This section looks for the share of S replaced by Te that brings the lattice parameter b of TaWS4 (single layer) to 5.69 Å within 0.03 Å. Each run is an r2SCAN calculation in VASP. You can pick from 0, 25, 50, 75 and 100 %, and no other settings are possible for the runs.

Starting at 25 %, we obtain 5.81 Å. Since the value is too high and one run gives no direction, we try 50 % next, which gives 5.92 Å. That step went in the wrong direction. Going to the other side, at 0 %, we get 5.68 Å. This is within the tolerance of the target, so the search stops here.